Here is how I looked for the strain along [100] under uniaxial stress that brings the maximum atomic spin moment of Cd2Co3Ni3N2 (Pmmm) to 0.949 μB, within 0.006 μB. All runs used PBEsol in the unnamed code. The setup allows runs at 0, +1.5, +3 and +4.5 %, but not at any other setting.

I started at 0 %, which gave 0.902 μB.

After the first result came back too low at an end of the range, the search could only go one way. +1.5 % was next in line and returned 0.947 μB. Since that falls inside the tolerance, no further runs were needed. In total it took two runs.